**Choice of strain along [001] under uniaxial stress to reach a specified band gap for BaSnO3 (cubic perovskite)**

The aim is to find the strain along [001] under uniaxial stress at which the band gap of BaSnO3 (cubic perovskite) reaches 0.48 eV, to within 0.01 eV. This is answered with PBEsol calculations in SIESTA. Note on method: the structures were relaxed with r2SCAN ahead of, and independently of, the calculations reported here. The set of permitted settings is limited to -1, -0.5, 0, +0.5 and +1 %, and any run must use one of these.

A first calculation at 0 % returns 0.45 eV. This is below the target, and a single run does not show which way to move, so a second run is made at -1 %. It gives 0.51 eV.

The last two points, joined by a straight line, meet the target at around -0.50 %. Taking the nearest available setting, -0.5 %, the result is 0.48 eV. With this the target of 0.48 eV is met to within tolerance, and no further runs are needed.

The table below gives each of the runs described above, in the order in which they were completed.

| strain (%) | band gap (eV) |
|---|---|
| 0 | 0.45 |
| -1 | 0.51 |
| -0.5 | 0.48 |